Target: an effective hole mass of 0.354 mₑ within 0.050 mₑ. Candidates: 10 crystals that contain gallium. Calculations: r2SCAN, VASP, one at a time. Structural relaxation was done separately, with PBEsol.

Minimum direct gap of the candidates, from earlier calculations:

```
candidate	structure	minimum direct gap (eV)
Al2GaInO6	P-3m1	3.5
Sc2Al2GaN5	R-3m	2.0
Ga3AlN4	R3m	2.6
Al2GaBN4	Pm	4.2
Al2GaAsP2	I-4m2	2.1
GaInO3	R3c	2.5
GaBP2	P-4m2	0.9
AlGaIn2O6	P-6m2	2.8
YAl2GaN4	P-42m	3.1
AlGa2Sb2As	P3m1	0.6
```

Trend for crystals that contain gallium from earlier results: larger minimum direct gap, mostly larger effective hole mass. The candidates are chosen accordingly. For YAl2GaN4, the first candidate, the effective hole mass is 1.481 mₑ. Above the target, so the choice moves to a smaller minimum direct gap. GaBP2 (0.9 eV) gives 0.238 mₑ. Too low, so a crystal with a larger minimum direct gap is next: Sc2Al2GaN5, with minimum direct gap 2.0 eV. It gives 0.607 mₑ. Result: no crystal found. From the results so far and the rule that guided the search, the wanted crystal should have a minimum direct gap between 0.9 eV and 2.0 eV. No untried candidate lies in this interval. Closest result: GaBP2, with 0.238 mₑ.